# Picking one of the crystals that contain sulfur by its electronic permittivity

Our task is to find a crystal. It should have an electronic permittivity of 7.575, within 0.200. The candidates are 11 crystals that contain sulfur, and we calculate them one by one with PBEsol in VASP.

Earlier calculations give the minimum direct gap of each candidate. The table below lists these values.

```
candidate,structure,minimum direct gap (eV)
Th2SN2,I4/mmm,1.84
Mg2SeS,P-4m2,2.71
ZnGaPS,R3m,1.76
KYS2,R-3m,2.88
Cs4SnS4,P-43m,2.32
VCu3SeS3,R3m,1.35
SrCa2S3,P-3m1,2.88
Sr2PtSO6,C2/m,2.11
Rb4SnS4,P-43m,2.04
ScTlS2,P6_3/mmc,1.52
LiGaS2,P-3m1,2.02
```

The minimum direct gap is a good guide here. For crystals that contain sulfur, earlier results show that a larger minimum direct gap mostly means a lower electronic permittivity. We choose candidates with this in mind.

1. First we calculate VCu3SeS3. The result is 7.827.
2. The value lies above the target. The next candidate should have a larger minimum direct gap. ScTlS2 has 1.52 eV, and it gives 9.396.
3. Here the rule of thumb fails. ScTlS2 moved us away from the target. The minimum direct gap does not explain everything. We continue. Since the result exceeds the target, we turn to a larger minimum direct gap and take LiGaS2, with 2.02 eV, which gives 7.466.

This is the crystal we were looking for. The search stops here.